## Identifying a crystal with a target volume per atom among crystals that contain magnesium

We sought, among 11 crystals that contain magnesium, a crystal with a volume per atom of 23.0 Å³ to within 0.6 Å³. Candidates were calculated one after another with vdW-DF-cx using SIESTA. The following table gives the known mean atomic mass of each candidate.

```
candidate             mean atomic mass (u)
MgAl2GeN4 (I-4)                       25.9
MgCdGe2P4 (I-4)                       50.7
MgS (rock salt)                       28.2
MgHgTeSe (R3m)                       107.9
MgCuO2 (P-6m2)                        30.0
Mg2ZnCdSe4 (Cm)                       67.8
MgSc (CsCl type)                      34.6
MgGeO2 (P4mm)                         32.2
MgCd2SeS2 (P3m1)                      65.4
Mg2Pb (antifluorite)                  85.3
MgZnO2 (P3m1)                         30.4
```

For crystals that contain magnesium, earlier results indicate that the volume per atom is mostly larger where the mean atomic mass is higher. The search made use of this relation.

We began with Mg2ZnCdSe4, for which the volume per atom is 26.7 Å³. The value lies above the target. The next candidate, MgCd2SeS2, has a lower mean atomic mass of 65.4 u and gives 25.9 Å³. With the value above the target, the search moved to MgCdGe2P4, a crystal with a lower mean atomic mass (50.7 u), which gives 22.9 Å³. As this value matches the target within the tolerance, the search ends with this crystal, after three runs in total.